## Tuning the electron affinity of GeO2 (P4_12_12) by thickness of a film with (001) faces

At which thickness of a film with (001) faces does the electron affinity of GeO2 (P4_12_12) come to 5.894 eV, within 0.004 eV? Calculations with PBEsol in Quantum ESPRESSO are used to answer this. Only the following settings can be computed: 7.2, 9, 10.8 and 12.6 Å.

The search begins at 7.2 Å, which gives 5.856 eV. Starting from an extreme setting gave a value that is too low. That leaves settings on one side only, and the next run, with 10.8 Å, gives 5.919 eV. Since the results at 7.2 Å and 10.8 Å bracket the target, 9 Å is chosen next and gives 5.896 eV. The result lies close enough to the target of 5.894 eV, so no further run is needed.